Which biaxial strain in the (001) plane yields the wanted density for In2AsP (Pmm2)

The density of In2AsP (Pmm2) should come to 5.14 g/cm³, within 0.01 g/cm³. The biaxial strain in the (001) plane that achieves this is sought with PBEsol in VASP 6.6.1. Runs are possible only at 0, +1.5, +3 and +4.5 %.

At 0 %, the first result is 5.20 g/cm³.

Because stretching a crystal usually lowers its density, a value that is too high calls for a move toward +1.5 %. There the result is 5.14 g/cm³. Here the search ends, since the result is within the tolerance.